Goal: a mean nearest-neighbour distance of 1.8224 Å for MnSiN2 (Pna2_1), within 0.0005 Å, by varying the biaxial strain in the (010) plane. All runs use PBEsol in VASP. The available settings are -1, -0.5, 0, +0.5 and +1 %. Runs at other settings are not possible.

The first run, at 0 %, gives 1.8190 Å.

So far the value is too low. Given that stretching a crystal usually moves its atoms apart, +0.5 % is run next and produces 1.8214 Å.

The last step went the right way but not far enough, so the next run is at +1 %, further on. It gives 1.8241 Å.

Neither of the neighbouring settings +0.5 % and +1 % gives a result within the tolerance, although 1.8224 Å lies between their results. The nearer result is that of +0.5 %, 1.8214 Å. The target would be reached at about +0.69 % on a straight line between them.

For reference, the runs described above are listed below in the order they were carried out.

```
strain (%)  mean nearest-neighbour distance (Å)
0                                        1.8190
0.5                                      1.8214
1                                        1.8241
```